This search looks for the strain along [010] under uniaxial stress at which Si2PbC3 (Imm2) has a minimum direct gap of 0.384 eV, within 0.010 eV. Each run uses PBEsol+D3(BJ) in VASP. Runs are available only at 0, +0.8, +1.6 and +2.4 %.

The search starts at +1.6 %. The result is 0.477 eV. The value exceeds the target. With only one run the direction is unclear. At +0.8 %, the second run gives 0.566 eV. A straight line through the last two results meets the target near +2.44 %. The run at +2.4 % gives 0.388 eV. The target of 0.384 eV is reached within the tolerance. The search ends here after three runs.